We search 11 sheets that contain zirconium for an ionisation energy of 6.55 eV, within 0.06 eV, running PBE+D3(BJ) in VASP for one candidate at a time.

For each candidate, the mean nearest-neighbour distance from earlier calculations is listed here.

| candidate | form | mean nearest-neighbour distance (Å) |
|---|---|---|
| ZrHf2SeS5 | 2 layers | 2.550 |
| ZrBrN | parallel, Br over Zr | 2.391 |
| ZrHf3Se8 | single layer | 2.672 |
| ZrHf4Se10 | 2 layers | 2.669 |
| ZrHf2Se6 | 2 layers | 2.668 |
| ZrHfN2Cl2 | single layer | 2.327 |
| ZrHfSe4 | 2 layers | 2.672 |
| ZrMo2O8 | 2 layers | 1.791 |
| ZrHf3N4Cl4 | single layer | 2.319 |
| ZrHf3Se7S | 2 layers | 2.627 |
| ZrSnN2Cl2 | 2 layers | 2.316 |

Earlier results for sheets that contain zirconium show that those with a larger mean nearest-neighbour distance mostly have a lower ionisation energy. We use this to guide the choice.

Candidate one: ZrHf4Se10. Result: 5.45 eV.

The result is below the target, which points to a crystal with a smaller mean nearest-neighbour distance. For ZrBrN, with a mean nearest-neighbour distance of 2.391 Å, the value obtained is 6.17 eV.

A linear estimate based on the last two results gives a mean nearest-neighbour distance of about 2.244 Å. The closest remaining candidate, ZrSnN2Cl2 with 2.316 Å, gives 7.03 eV.

The linear estimate from the last two results points to a mean nearest-neighbour distance near 2.358 Å. The nearest remaining crystal is ZrHfN2Cl2 (2.327 Å), which gives 6.65 eV.

The search ends here without a match. Going by the results so far and the rule that guided the search, the crystal we want should have a mean nearest-neighbour distance between 2.327 Å and 2.391 Å, but none of the untried candidates falls in that range. The closest result came from ZrHfN2Cl2, at 6.65 eV.